### Selection of a crystal with a given mean nearest-neighbour distance from crystals that contain oxygen

Objective: identify which of 13 crystals that contain oxygen has a mean nearest-neighbour distance of 2.176 Å, within 0.020 Å. The mean nearest-neighbour distance is calculated for one candidate at a time with SevenNet-l3i5 in SevenNet. The following table gives the mean atomic mass of every candidate, which is available in advance.

```
candidate      structure  mean atomic mass (u)
AlBiO3               R3c                    57
NbBiO4              Cmmm                    61
ZnNiO2              R-3m                    39
AlInO3                Cc                    38
Ca3P2O8             R-3m                    24
ZrHfO4                Pc                    56
BaSrCa2Nb4O12       I4mm                    43
Ba6Na2BiSbO12        R-3                    63
LaP3O9            C222_1                    29
CaFe2PbO6         P4/mmm                    45
NbAlO4            Cmc2_1                    31
Ca2TaBiO6         P2_1/c                    57
Si3GeO8             P321                    24
```

For crystals that contain oxygen, earlier results indicate that mean atomic mass and mean nearest-neighbour distance mostly rise together: a higher mean atomic mass goes with a larger mean nearest-neighbour distance. This relation is used to select candidates.

Run 1, ZnNiO2: 2.130 Å. To raise the result, BaSrCa2Nb4O12 is chosen, whose mean atomic mass is higher (43 u). Its value is 2.170 Å. The value lies within the tolerance around the target of 2.176 Å, so this crystal is the one sought.